Which biaxial strain in its plane gives MnBi2Te4 (single layer) the wanted electron affinity?

The question here is at which biaxial strain in its plane the electron affinity of MnBi2Te4 (single layer) reaches 4.386 eV, within 0.030 eV. Calculations with PBEsol in VASP answer it. Keep in mind that we can only run the calculations at 0, +1.5, +3 and +6 %, so the answer has to be one of those settings.

I started at 0 %, which gives 4.165 eV. Starting at an extreme setting has a useful consequence here: the value was too low, so every remaining candidate lies on the same side. The next run used +3 % and returned 4.386 eV. That is close enough to 4.386 eV, so no further runs were needed.